At what biaxial strain in its plane does the minimum direct gap of GeTe (single layer) come to 1.13 eV, within 0.01 eV? Calculations with r2SCAN in VASP 6.6.1 provide the answer. Only a fixed set of settings could be run, namely -1, 0, +1 and +2 %.

A first run at 0 % resulted in 1.03 eV. Too low a value and no indication of direction led to a second run, at +1 %, which yielded 1.09 eV. From a straight line through the previous two runs, I estimated about +1.7 %. The nearest setting available was +2 %, where the value came out as 1.15 eV. The search ended without a match. The target of 1.13 eV falls between the results for the neighbouring settings +1 % and +2 %, but both lie outside the tolerance. I report +2 % as the closest, at 1.15 eV, and linear interpolation places the target near +1.7 %.